There are 16 candidates, all crystals that contain cadmium. The goal is a density of 5.216 g/cm³, with a tolerance of 0.060 g/cm³. Calculations use PET-OMat-S+D3(BJ) in UPET, one crystal at a time. The mean atomic mass of all candidates is already at hand:

```
candidate       structure  mean atomic mass (u)
Cd2HgS3              P3m1                 86.93
ZnBe5Cd3Hg3S12       P31m                 59.76
Cd2TeSe             I-42d                107.85
Cd4TeSe3             P3m1                101.77
MnCdTeSe              R3m                 93.48
Cd2HgTe3             P3m1                134.70
MgCdCu4Si2Se8          Pm                 67.43
ZnCd8Hg3Se10S2         P1                100.84
Zn3CdSe4            P-4m2                 78.05
BeCd5SeS5              Cm                 67.53
Cd3Te2Se             Imm2                111.90
MgCdI4               C2/m                107.39
Cd3HgSe4               Pm                106.71
CdSiBi2             I-42d                139.61
Mg2CdO3              Immm                 34.84
ZnGa4CdSe8             C2                 77.75
```

Among crystals that contain cadmium, a higher mean atomic mass mostly goes with a higher density. Earlier results show this. The choice of candidate follows it.

First up: Cd2HgTe3, with a calculated density of 6.412 g/cm³. Too high. ZnGa4CdSe8, with a lower mean atomic mass of 77.75 u, comes next. It yields 5.236 g/cm³. This is the crystal sought. The search ends.